We search 11 crystals of space group I-4 that contain selenium for a band gap of 0.729 eV, within 0.100 eV, calculating one candidate at a time with PBEsol in SIESTA 5.4.2. Earlier calculations already give the formation energy of each candidate, so we list them here.

```
candidate,formation energy (eV/atom)
Zn5Te4Se,-0.33
AlCu2BSe4,-0.32
Al4SeC2S,-0.49
GaAuSiSe4,-0.32
LiGaSiSe4,-0.70
TlCu2BSe4,-0.09
CaAlGaSe4,-1.08
CdAu2SiSe4,-0.13
In4SeC2S,0.16
InCu2BSe4,-0.21
GaCu2BSe4,-0.24
```

Here the formation energy helps us. For crystals of space group I-4 that contain selenium, earlier results show that a higher formation energy mostly means a smaller band gap, so we pick candidates accordingly. Our first calculation, for GaAuSiSe4, gives a band gap of 1.083 eV. The result is above the target, so we go for a higher formation energy. With InCu2BSe4, at -0.21 eV/atom, we get 0.662 eV. This crystal fits 0.729 eV, and the search ends here after two runs.